I looked for the biaxial strain in the (0001) plane at which TiSiC2 (P3m1) has an effective electron mass of 0.89 mₑ, allowing 0.01 mₑ either way, using PBEsol in Quantum ESPRESSO. Only the settings -1.5, 0, +1.5 and +3 % can be run, and no values in between.

The starting point was -1.5 %, where the result was 0.91 mₑ.

With the extreme setting of the first run giving too high a result, every remaining candidate lay on a single side of it. Of these, 0 % was tried next, and the calculation returned 0.89 mₑ. As this is within the tolerance, no further runs were needed. The search took two runs in total.